Which of 15 crystals that contain gold has a Debye temperature of 106 K, within 10 K? Calculations in VASP with PBEsol answer this, one candidate after another. For each candidate, earlier calculations provide the volume per atom. The table collects these values.

```
candidate      structure  volume per atom (Å³)
NaSr2AuO4         P4/mmm                14.591
CuAu3         Cu3Au type                15.677
TiAu              P4/nmm                16.403
CsAuI3            I4/mmm                39.558
AlCd2AuTe4         I-42m                31.783
Mg2AlAuTe4         I-42m                31.337
BaAuP           P6_3/mmc                24.761
LiAuI2               R3m                31.876
CuAuSn            I4/mmm                17.737
Ti2CuAu             P4mm                15.117
BaAuAs          P6_3/mmc                26.514
In2Au          CdI2 type                22.454
InAu2Pd            I-4m2                17.050
ScAuO2          P6_3/mmc                13.596
CaAuBi      half-Heusler                26.787
```

Earlier results for crystals that contain gold help here. In them, volume per atom and Debye temperature mostly move in opposite directions. The choice of candidate follows from this. First, BaAuP is calculated. Its Debye temperature is 241 K. The result is too high. The search moves to a larger volume per atom. The next candidate is CsAuI3, at 39.558 Å³. It yields 98 K. This crystal meets the target within the tolerance. No further candidates are needed.